# Screening crystals of space group P4_2/nmc that contain boron for a given formation energy

Among 10 crystals of space group P4_2/nmc that contain boron, which one has a formation energy of -0.44 eV/atom, within 0.01 eV/atom? PBE calculations in VASP are run for one candidate at a time.

Earlier calculations give the volume per atom of each candidate:

| candidate | volume per atom (Å³) |
|---|---|
| DyNi4B4 | 9.92 |
| DyCo4B4 | 9.69 |
| HoCo4B4 | 9.65 |
| ErFe4B4 | 9.67 |
| TmCo4B4 | 9.58 |
| YNi4B4 | 9.94 |
| ErCo4B4 | 9.61 |
| LuCo4B4 | 9.51 |
| YCo4B4 | 9.70 |
| TbCo4B4 | 9.73 |

The choice follows a trend seen in earlier results for crystals of space group P4_2/nmc that contain boron. There, a larger volume per atom mostly means a higher formation energy. Starting with ErFe4B4 gives a formation energy of -0.46 eV/atom. That is too low. So the next candidate has a larger volume per atom: TbCo4B4, with 9.73 Å³. It gives -0.50 eV/atom. TbCo4B4 goes against the rule of thumb. Its result is further from the target. The volume per atom alone does not decide. The search continues. To raise the value, we try YNi4B4, with a volume per atom of 9.94 Å³, which is larger. It returns -0.44 eV/atom. That matches -0.44 eV/atom. Search done after three runs.